r2SCAN calculations in VASP are used to find at which share of Ga replaced by In the lattice parameter c of AlGa5N6 (P31m) equals 5.6007 Å, within 0.0200 Å. Calculations can be carried out only at the following settings: 0, 20, 60, 80 and 100 %.

The first run, at 60 %, gives 5.3972 Å.

A second run at 20 % is needed, as the value is too low and one point does not show the direction. It gives 5.2355 Å.

This moved away from the target, so 80 %, on the other side, is tried next and gives 5.4844 Å.

A run further on, at 100 %, follows because the last step went the right way but stopped short. It gives 5.6008 Å.

This meets the target of 5.6007 Å within the tolerance, and no further runs are needed after four runs.

In order of execution, the runs discussed so far are summarized below.

```
share replaced (%),c (Å)
60,5.3972
20,5.2355
80,5.4844
100,5.6008
```